This memo reports a search among 14 crystals that contain tin for one with a volume per atom of 23.83 Å³, to within 0.70 Å³. Candidates are calculated one after another with PBEsol using VASP 6.6.1. The mean atomic mass of every candidate is already known and is listed below.

```
candidate           mean atomic mass (u)
Zr2GeSnO8 (P2/m)                   41.81
Si6SnPb (R3m)                      61.80
Ge2SnPb2C (I-4m2)                 115.06
SnPb4Se5 (I-4m2)                  134.24
SiSnSb2 (P4/mmm)                   97.58
GeSn7 (Cm)                        112.95
GeSnF4 (C222_1)                    44.56
SnPb3Te2Se2 (C2/m)                144.18
Sn5TeSe4 (I-4m2)                  103.70
Ca2HfSnO6 (I4/m)                   47.34
Si8Ge3Sn (P3m1)                    46.77
LuNi2Sn (Heusler)                 102.77
InSn3 (Cu3Au type)                117.74
HfSn3O8 (C222)                     55.22
```

Among crystals that contain tin, a higher mean atomic mass has mostly gone with a larger volume per atom in earlier results, and the search uses this as a guide. The first candidate is InSn3, and its volume per atom comes out as 26.30 Å³. That is too high, so a crystal with a lower mean atomic mass is next: Sn5TeSe4, with a mean atomic mass of 103.70 u. It gives 28.18 Å³. The result for Sn5TeSe4 moved away from the target, against the rule of thumb, so mean atomic mass is not all that counts. The search continues. With the result too high, the search moves to SiSnSb2, whose mean atomic mass is 97.58 u, a lower value. It yields 23.42 Å³. Target of 23.83 Å³ met. This crystal is the one the search was after.